Out of 10 films with (100) faces, which has an ionisation energy of 6.652 eV, within 0.100 eV? I computed candidates one after another with r2SCAN in VASP.

Previous calculations provide the band gap for each candidate, listed below.

| candidate | crystal structure | film | band gap (eV) |
|---|---|---|---|
| CdPb2S3(100) | Immm | 8.0 Å | 1.7 |
| Cd3SeS2(100) | Imm2 | 10.4 Å | 1.9 |
| CsAuBr3(100) | I4/mmm | 7.6 Å | 1.6 |
| SiGe5(100) | I-4m2 | 8.0 Å, H-capped | 1.4 |
| Zn2CdSeS2(100) | I-4m2 | 9.9 Å | 2.2 |
| Ga2InSbAs2(100) | Imm2 | 6.3 Å | 0.5 |
| HfTiO4(100) | I-4m2 | 7.8 Å | 3.4 |
| BaSrCa2Sb2O(100) | I4mm | 9.6 Å | 0.6 |
| ZrHfTi2O8(100) | Imm2 | 10.1 Å | 2.1 |
| NaSbO3(100) | Pnma | 8.2 Å | 1.5 |

Going by past results for films with (100) faces, those with a larger band gap mostly show a higher ionisation energy, and the candidate is chosen accordingly. Starting with NaSbO3(100): 6.459 eV. Fell short. Next, CsAuBr3(100), whose band gap is larger at 1.6 eV, gives 6.674 eV. It matches 6.652 eV, which ends the search after two runs.